I looked for the biaxial strain in the (001) plane that brings the strain normal to the plane of Al2InN3 (Cmc2_1) to 0.528 %, within 0.100 %, using r2SCAN in VASP. Runs are limited to -2, -1, +1 and +2 %, and no other settings are available.

The first setting tried is +2 %, which gives -1.261 %. As the value is too low and a crystal that is stretched in a plane usually gets thinner across it, the search shifts to +1 %. That run gave -0.621 %. The linear estimate from the last two runs is about -0.8 %. I used the nearest available setting, -1 %, and got 0.595 %. That's within the tolerance, so the search is done.